The task is to find, among 12 crystals that contain cobalt, a crystal whose density is 2.26 g/cm³ to within 0.30 g/cm³. Each candidate is calculated separately using MACE with MACE-MPA-0.

For every candidate I already have the mean atomic mass, given in this table.

| candidate | structure | mean atomic mass (u) |
|---|---|---|
| MnCoCuPb | F-43m | 96 |
| Co2Ni4PdPt | Pmmm | 82 |
| CoCuSn2 | P-3m1 | 90 |
| Li8CoO6 | P6_3cm | 14 |
| Co8SiGe3 | Imm2 | 60 |
| Li6CoCl8 | Fm-3m | 26 |
| Na2GaCoO4 | P-3m1 | 30 |
| MnCo3Ge3Pb | R3 | 82 |
| MnCo5Ni2 | I4/mmm | 58 |
| GaCo4Ni3 | P4/mmm | 60 |
| TaCo2Ag | P4/mmm | 102 |
| FeCo | Cmme | 57 |

Earlier results for crystals that contain cobalt indicate that the density tends to be higher when the mean atomic mass is higher, so I chose candidates with this in mind.

The first calculation, for MnCo5Ni2, gives 8.70 g/cm³. The value is above the target. I therefore chose Li8CoO6, with its lower mean atomic mass of 14 u, and got 2.41 g/cm³. With this result, I have found the crystal I was looking for, after two runs.